**Finding a wanted volume per atom within crystals of space group Pm**

Which of 14 crystals of space group Pm has a volume per atom of 28.6 Å³, within 0.7 Å³? To answer this, r2SCAN+rVV10 calculations in VASP 6.6.1 were run for one candidate at a time.

The candidates and their known mean atomic masses are listed below.

| candidate | mean atomic mass (u) |
|---|---|
| Pb4Te2SeS | 149.4 |
| GeBiSbTe4 | 130.5 |
| Ge4TeSeS2 | 70.2 |
| TiSn3Se7S | 82.4 |
| WMo3Te4Se3S | 104.3 |
| B2PN | 16.7 |
| NiAu2PtSi4 | 95.0 |
| Ge4Te2SeS | 82.1 |
| Sn4TeSeS2 | 93.2 |
| NiPd2PtSi4 | 72.4 |
| Sn4TeSe2S | 99.1 |
| Sn4Te2SeS | 105.1 |
| TiPt3Si4 | 93.2 |
| Pt3WSi4 | 110.2 |

Earlier results for crystals of space group Pm showed that those with a higher mean atomic mass mostly had a larger volume per atom. This trend guided the choice of candidates.

The search began with B2PN, which gave 12.5 Å³.

The result lay below the target. The next candidate, Sn4TeSeS2, had a higher mean atomic mass (93.2 u) and gave 27.5 Å³.

The last two results, joined by a straight line, pointed to a mean atomic mass of about 98.8 u. Among the remaining crystals, Sn4TeSe2S was closest at 99.1 u, giving 28.1 Å³.

With this result inside the tolerance, the crystal was identified and no further candidates were examined. The search used three runs.